Using VASP with r2SCAN+D3(BJ), I determine at which shear strain between [1-100] and [11-20] the mean nearest-neighbour distance of WS2 (R3m) is 2.3926 Å, to within 0.0009 Å. The set of settings I can compute is fixed to 0, +1.5, +3 and +4.5 %, and no other setting can be checked.

The first run, at 0 %, gives 2.4051 Å.

Because the starting setting was already at the edge of the range and its result was too high, the search can only move in one direction. I take +3 % and obtain 2.3931 Å.

This is close enough to 2.3926 Å, so no further run is needed.